Using PET-OMAD-S in UPET, runs at several settings of the share of S replaced by Se are made until the mean nearest-neighbour distance of K2S (antifluorite) lies within 0.006 Å of 3.218 Å. Calculations are available only at 0, 25, 50, 75 and 100 %.

At 0 %, the first run yields 3.176 Å. The first run sat at the limit of the available settings and fell short of the target. The next run, with 25 %, gives 3.196 Å.

The last two runs, joined by a straight line, point to about 52 %. At 50 %, the nearest available setting, the result is 3.216 Å. The result lies within the tolerance, so the search stops here.